Which of 8 crystals with the wurtzite structure attains a band gap of 3.211 eV, within a tolerance of 0.100 eV? Candidates are calculated in turn, at the LAK level in VASP 6.6.1. The calculations start from structures that had been relaxed with r2SCAN. The candidates, together with their mean atomic mass, already known, are set out below.

<table>
<tr><th>candidate</th><th>mean atomic mass (u)</th></tr>
<tr><td>GaSb</td><td>96</td></tr>
<tr><td>GeSn</td><td>96</td></tr>
<tr><td>TaAs</td><td>128</td></tr>
<tr><td>TaN</td><td>97</td></tr>
<tr><td>AlN</td><td>20</td></tr>
<tr><td>TaP</td><td>106</td></tr>
<tr><td>CdTe</td><td>120</td></tr>
<tr><td>SiC</td><td>20</td></tr>
</table>

Which candidate to try is decided with reference to crystals with the wurtzite structure, for which earlier work shows that a higher mean atomic mass is mostly accompanied by a smaller band gap.

First in line is TaN, with a calculated band gap of 0.000 eV. The next candidate, SiC, has a lower mean atomic mass, namely 20 u, since the last result was too low. Its value is 3.150 eV. This is the crystal that was looked for, and no further candidates need be examined.